**Tuning the minimum direct gap of Mg2ZrO4 (Imma) through the strain along [010] under uniaxial stress**

Which strain along [010] under uniaxial stress brings the minimum direct gap of Mg2ZrO4 (Imma) to 3.98 eV, give or take 0.01 eV? Runs with PBEsol in VASP settle it. The available runs cover 0, +1, +2 and +3 % and nothing in between.

At 0 %, the first calculation yields 3.88 eV. The search began at one boundary of the settings, where the value proved too low. Moving to the only side left, it tries +2 % and finds 3.95 eV.

A straight line through the last two runs reaches the target at about +2.9 %. The nearest available setting is +3 %, which gives 3.98 eV. This lies close enough to the target to end the search.